This section searches 10 crystals that contain oxygen for a mean nearest-neighbour distance of 2.15 Å, within 0.02 Å. Each candidate is calculated in turn with PET-OMat-S in UPET. Each candidate appears below with its known mean atomic mass.

| candidate | structure | mean atomic mass (u) |
|---|---|---|
| ZrO2 | Pbcn | 41.07 |
| Na2IrO3 | C2/m | 47.70 |
| Sr2NiWO6 | Fm-3m | 51.38 |
| MgSiO3 | Pnma | 20.08 |
| BaReO3 | P6_3/mmc | 74.31 |
| LaO | rock salt | 77.45 |
| Sc2FeNiO6 | R3 | 30.04 |
| HfTiV2O8 | P2 | 38.02 |
| Ca2CoO3 | Immm | 31.18 |
| SiO2 | P2_12_12_1 | 20.03 |

The choice of candidates is guided by earlier results. For crystals that contain oxygen, those with a higher mean atomic mass mostly have a larger mean nearest-neighbour distance.

ZrO2 is calculated first. It gives 2.06 Å.

This result is too low. A crystal with a higher mean atomic mass is therefore next. This is Na2IrO3, with a mean atomic mass of 47.70 u. It gives 2.14 Å.

This value is close enough to the target. No further crystal is checked.